Search for NaCNO (R3m): at what share of Na replaced by Li is the band gap equal to 6.68 eV, within 0.02 eV? Each run is a PBE0@PBE calculation in GPAW 26.7.0. The calculations use structures relaxed beforehand with PBE. Runs are available only at 0, 33.3, 66.7 and 100 %.

At 100 %, the first run gives 6.98 eV. The first run used the setting at the end of the range, and its value was too high. Only settings on one side remain. The next run uses 66.7 % and gives 6.83 eV. The last two runs, joined by a straight line, point to about 33 %. The closest available setting is 33.3 %, which gives 6.68 eV. The run at 33.3 % gives 6.68 eV, which meets the target. Total: three runs.